This section seeks the pressure that brings the density of Pb2TeSe (R-3m) to 8.13 g/cm³, within 0.02 g/cm³. The calculations are done with PET-MAD-S 1.6 in UPET. Only the settings 0, 0.5, 1 and 2 GPa were available for the runs.

First, 0 GPa is tried, giving 7.96 g/cm³.

It is known that pressure raises the density. With the present value too low, the next run therefore uses 1 GPa, which yields 8.14 g/cm³.

This is within the tolerance, so the search ends here.